# Biaxial strain in the (001) plane as a route to a target density in MgCo2Sn2S2 (C2/m)

For MgCo2Sn2S2 (C2/m), the aim is a density of 6.018 g/cm³, within 0.020 g/cm³, and the biaxial strain in the (001) plane needed for it is sought through calculations with PET-OMat-S in UPET. Runs could be performed at -4.5, -3, -1.5 and 0 % and at no other settings.

A first calculation at 0 % gives 5.922 g/cm³. Here the value was too low, and stretching a crystal usually lowers its density. The next setting chosen on that basis was −1.5 %, giving 6.031 g/cm³. Since this is within the tolerance of the target value, the search was complete after two runs. For exactly 6.018 g/cm³, interpolation between the runs suggests about −1.32 %.